Aim: find the biaxial strain in the (0001) plane at which ZnAlInO4 (R3m) has a density of 5.410 g/cm³, within 0.009 g/cm³. Method: SevenNet-0, run in SevenNet 0.13.0. The available settings are -1, 0, +1 and +2 %, and no others.

At 0 %, the first calculation gives 5.518 g/cm³. The value so far is too high. Since stretching a crystal usually lowers its density, the next setting is +1 %, on the side this points to. It gives 5.461 g/cm³. On a linear estimate the target lies at about +1.9 %. The nearest setting that can be used is +2 %. It gives 5.405 g/cm³. This is close enough, and the search ends.